# Searching among films with (0001) faces for a prescribed minimum direct gap

The minimum direct gap is to be calculated, candidate by candidate, for 9 films with (0001) faces until one matches 1.68 eV within 0.07 eV. All runs use PBEsol in VASP.

Previous calculations provide the following values of mean nearest-neighbour distance for the candidates:

| candidate | crystal structure | film | mean nearest-neighbour distance (Å) |
|---|---|---|---|
| MgTi2SnO6(0001) | – | 9 Å, Sn at the surface | 1.916 |
| Y2O3(0001) | R-3c | 7.5 Å | 2.145 |
| CaMg2Sb2(0001) | P-3m1 | 22.4 Å | 2.895 |
| GeO2(0001) | P3_121 | 5.7 Å | 1.700 |
| Al3InO6(0001) | – | 9 Å, In at the surface | 1.837 |
| CaCd2Sb2(0001) | – | 8 Å, Cd at the surface | 2.845 |
| Mg2Pt3O8(0001) | R-3m | 9.7 Å | 2.012 |
| In2O3(0001) | R-3c | 4.8 Å | 2.032 |
| SnO2(0001) | P3_121 | 8.3 Å | 1.957 |

Earlier results for films with (0001) faces show that a larger mean nearest-neighbour distance mostly goes with a smaller minimum direct gap, which guides the choice of candidates.

The search begins with Al3InO6(0001). Its calculated minimum direct gap is 2.00 eV. To lower the result, the search moves to a larger mean nearest-neighbour distance with In2O3(0001) (2.032 Å), which gives 1.21 eV. A linear estimate from the last two results places the target near a mean nearest-neighbour distance of 1.916 Å. The closest remaining candidate, MgTi2SnO6(0001) at 1.916 Å, yields 3.05 eV. Drawing a straight line through the last two results suggests a mean nearest-neighbour distance near 2.002 Å. The nearest remaining candidate is Mg2Pt3O8(0001) (2.012 Å), giving 1.71 eV. With the target of 1.68 eV met, this crystal is the one sought, found after four runs.